We have 10 crystals of space group P-6m2 and want one with a degree of spin polarisation near the Fermi level of 61 %, give or take 3 %. Each candidate gets its own WC calculation in Quantum ESPRESSO 7.5. The atomic positions and cell shapes are relaxed beforehand with PBE.

The following table gives the known mean atomic mass of each candidate.

```
candidate  mean atomic mass (u)
Co3Ru                      69.5
V6CoCu                     53.5
FeCo3                      58.2
MnCo3                      57.9
Co3Pd                      70.8
Fe3Pd                      68.5
MgCuO2                     30.0
AlCo3                      50.9
Cr6CoCu                    54.3
Ni3Pd                      70.6
```

Among crystals of space group P-6m2, a higher mean atomic mass mostly goes with a higher degree of spin polarisation near the Fermi level, according to earlier results. The search uses this to pick its next candidate.

The first candidate is FeCo3, and its degree of spin polarisation near the Fermi level comes out at 66 %. That is too high, so we pick a crystal with a lower mean atomic mass: Cr6CoCu, with 54.3 u. It gives 14 %. A linear estimate from the last two results points to a mean atomic mass near 57.8 u. The closest candidate left is MnCo3, at 57.9 u, which yields 20 %. For a crystal that meets the target of 61 %, the results and the search rule call for a mean atomic mass from 57.9 u to 58.2 u. That is where the search stops, because no untried candidate falls in the range. The closest value so far, 66 %, belongs to FeCo3.